The question is at which biaxial strain in its plane the mean nearest-neighbour distance of VSe2 (single layer) reaches 2.4676 Å, within 0.0008 Å. I answered it with PBEsol calculations in the unnamed plane-wave code. The settings available are 0, +0.8, +1.6 and +2.4 %. No other values can be run.

The run at 0 % is the starting point, and it yields 2.4570 Å. At this point the result is too low. The physics helps here: stretching a crystal usually moves its atoms apart. So +1.6 % is the sensible next step, and it returns 2.4678 Å. That is within the tolerance, so the search stops here.